Our aim was to tune the pressure until the band gap of SrSnO3 (cubic perovskite) came within 0.1 eV of 4.3 eV. All runs were done in VASP 6.6.1 with PBE0. We did not relax the structures in this step. They had already been relaxed with PBEsol. Our choice was restricted to the settings we could actually run, which were 0, 2.5, 5 and 10 GPa.

The run at 0 GPa comes out at 3.9 eV.

The value from the first run, at the extreme setting, was too low. With only one direction left to go, we moved on to 5 GPa. This run gave 4.3 eV.

This is close enough to 4.3 eV, and we are done after two runs.